At which pressure does the density of ZnSnO2 (P4mm) reach 5.8 g/cm³, to within 0.1 g/cm³? Calculations with PBE+D3(BJ) in VASP 6.6.1 are used to find out. Only the settings 0, 1, 2, 3 and 4 GPa are available for calculation.

The search starts at 2 GPa. The result there is 6.0 g/cm³.

The value so far is too high. Since pressure raises the density, the next setting to try is 0 GPa, which gives 5.6 g/cm³.

From the last two runs, a linear estimate places the target near 1.0 GPa. The run at 1 GPa, the nearest available, yields 5.8 g/cm³.

Since this is close enough to 5.8 g/cm³, the search ends at this point.

For reference, the runs are gathered below in the sequence in which they were performed.

```
pressure (GPa),density (g/cm³)
2,6.0
0,5.6
1,5.8
```